This part of the data set asks at which biaxial strain in the (001) plane the mean nearest-neighbour distance of AlGa4As5 (I-4) reaches 2.4672 Å, within 0.0006 Å. The answer comes from calculations with GFN1-xTB in tblite. The settings covered by the runs are 0, +0.5, +1 and +1.5 %. No other settings can be checked with this data.

Starting at 0 %, the calculation gives 2.4592 Å. We know that stretching a crystal usually moves its atoms apart. With the value so far too low, the next run is placed at +0.5 %. It gives 2.4635 Å. Following a straight line through the two most recent runs, the target would be met at roughly +0.93 %. At +1 %, the nearest setting, the result is 2.4675 Å. This is within the tolerance, and the search ends after three runs.